Finding a crystal with a given maximum zone-centre phonon frequency without LO shift among crystals that contain cadmium

Among 9 crystals that contain cadmium, we look for one with a maximum zone-centre phonon frequency without LO shift of 1035.5 cm⁻¹ ± 6.0 cm⁻¹. Candidates are calculated one by one with PBE in the unnamed code.

Known bulk moduli from earlier calculations, one per candidate:

```
candidate           bulk modulus (GPa)
Na2CdGe (F-43m)                   29.4
GdCdHgPt (F-43m)                  83.0
CdSnPb4Te6 (P-3m1)                40.0
Cd3HgSeS3 (P3m1)                  50.0
CdHgS2 (P3m1)                     51.6
CdF2 (fluorite)                   93.5
Cd2P2O7 (C2/m)                   103.4
HgCdSe2 (Pmn2_1)                  43.3
CdHgTeS (P-4m2)                   41.6
```

Earlier results for crystals that contain cadmium show that those with a higher bulk modulus mostly have a higher maximum zone-centre phonon frequency without LO shift. This guides the choice.

CdHgTeS is calculated first and gives 231.1 cm⁻¹. The last result is below the target, so Cd2P2O7 follows, whose bulk modulus of 103.4 GPa is higher. It yields 1036.6 cm⁻¹. This crystal is the match, and the search concludes.